We want the ionisation energy of Ga2AsP (R3m) to come to 4.97 eV, within 0.01 eV, and ask which thickness of a film with (11-20) faces achieves this. The answer comes from PBE calculations in SIESTA. We did not relax the structures with the same method: that step had already been done with LDA. We can carry out runs at 3.9, 5.8, 7.8 and 9.7 Å and at no other settings.

Our first calculation is made at 5.8 Å. It gives 5.05 eV.

This is too high, and a single run does not tell us which way to go. A second run at 7.8 Å gives 5.01 eV.

Right direction, not far enough. At 9.7 Å, one step further, the result is 4.96 eV.

This is within the tolerance, and the search ends here after three runs.